**Finding the biaxial strain in the (001) plane at which BPO4 (I-4) reaches the wanted minimum direct gap**

Using PBEsol in SIESTA 5.4.2, I looked for the biaxial strain in the (001) plane that brings the minimum direct gap of BPO4 (I-4) to 7.82 eV, to within 0.01 eV. Keep in mind that we can run it at -1.6, -0.8, 0, +0.8 and +1.6 %, and at no other setting.

At 0 %, the first calculation gave 7.91 eV. This is above the target, but a single run doesn't show which way to move. A second run at +1.6 % gave 7.82 eV. That meets the target within the tolerance, so there was no need to go further. In all, the search used two runs.